The question is which biaxial strain in the (0001) plane gives ZnCd5Te6 (P31m) a mean nearest-neighbour distance of 2.758 Å, allowing 0.002 Å. It is settled by PBEsol calculations in ABINIT 10.8.3. The data cover the settings -2, -1, 0, +1 and +2 % and no others.

The first run, at −1 %, gives 2.726 Å. Given that stretching a crystal usually moves its atoms apart, and that the present result is too low, the search continues with +1 %. The value there is 2.747 Å. On a straight line through the previous two results the target falls at about +2.0 %. Running at +2 %, the nearest setting, gives 2.757 Å. The search is complete after three runs, since the result lies within the tolerance.